The aim of this series of runs is to find the pressure at which the band gap of WMoSe4 (P-3m1) reaches 0.55 eV, within 0.01 eV. Each run is an LDA calculation in SIESTA. Because runs are possible only at 0, 1.5, 3 and 6 GPa, any setting outside this list lies beyond what the data set can address.

The first run, at 0 GPa, gives 0.82 eV. The search began at one end of the settings, where the result turned out too high. Only one direction was left open after that, and the following run, at 1.5 GPa, gave 0.73 eV. That step moved toward the target without reaching it. Going further in the same direction, the run at 3 GPa gives 0.66 eV. According to a linear estimate based on the last two runs, the target is reached at about 5.4 GPa. The nearest available setting is 6 GPa, where the result is 0.55 eV. This meets the target of 0.55 eV within the tolerance, and the search stopped after four runs in total.